**Finding the pressure that gives CdH6C2 (P2_1/c) a set effective electron mass**

Unnamed-code calculations with rVV10 guide the search. The target is an effective electron mass of 0.89 mₑ for CdH6C2 (P2_1/c), within 0.01 mₑ. We vary the pressure. Only a fixed set of settings is available: 0, 0.5, 1 and 2 GPa.

Run one uses 2 GPa and yields 0.70 mₑ. With the first run placed at the extreme end of the range and its result too low, the search could only move in one direction. 0.5 GPa was therefore tried next, giving 0.81 mₑ. Fit a straight line to the last two points. It predicts the target at about −0.59 GPa. At 0 GPa, the nearest setting, we obtain 0.89 mₑ. The result is within the tolerance, so no further run is needed.